The search covers 17 crystals that contain oxygen. Minimum direct gap is calculated successively with r2SCAN+D4 in the unnamed plane-wave code until a value within 0.2 eV of 5.8 eV is found. Crystal structures were relaxed with r2SCAN before these calculations. The following table lists the known mean atomic mass of each candidate.

```
candidate	mean atomic mass (u)
Cd2SO (P4/mmm)	68.2
MgZn4O5 (C2/m)	36.6
AlPO4 (I-4)	20.3
MgZn2Cd3O6 (P31m)	49.0
Mg4Zn3O7 (R-3m)	29.0
Lu2O3 (C2/m)	79.6
BiBrO (Pnma)	101.6
MgZn3Cd2O6 (P31m)	45.1
AlAgO2 (R-3m)	41.7
GaInO3 (C2/m)	46.5
KBa4Sb3O (I4/mcm)	107.7
Cu2O (Pn-3m)	47.7
MgZnO2 (P3m1)	30.4
Ga2O3 (R-3c)	37.5
CaSb2O6 (P-31m)	42.2
Al2O3 (C2/m)	20.4
LaBiTe2O (P4/nmm)	123.8
```

The choice of the next candidate follows a trend seen in earlier results for crystals that contain oxygen: a higher mean atomic mass mostly comes with a smaller minimum direct gap.

Mg4Zn3O7 is calculated first. Result: 2.7 eV. Too low. Next candidate with a lower mean atomic mass: AlPO4 (20.3 u), result 6.5 eV. A straight line through the last two results puts the target at a mean atomic mass of about 21.9 u. Of the candidates left, Al2O3 comes nearest, at 20.4 u, and it gives 5.9 eV. Search complete: this crystal meets 5.8 eV.